## Finding the biaxial strain in the (001) plane that gives Ba2AgSb (Heusler) a chosen density

The aim is to find the biaxial strain in the (001) plane at which Ba2AgSb (Heusler) has a density of 6.10 g/cm³, within 0.03 g/cm³. The runs were made with PBEsol in VASP 6.6.1. Calculations can be run only at the settings -1.5, 0, +1.5 and +3 %, so the answer has to be taken from among these values.

The first run, at -1.5 %, gives 6.18 g/cm³.

Here the value is too high, and stretching a crystal usually lowers its density. This points to 0 % as the next setting, which yields 6.05 g/cm³. Since the results for -1.5 % and 0 % bracket 6.10 g/cm³ but neither is within the tolerance, no available setting meets the target. The closest result, 6.05 g/cm³, comes from 0 %. A linear estimate between the two puts the target at approximately -0.6 %.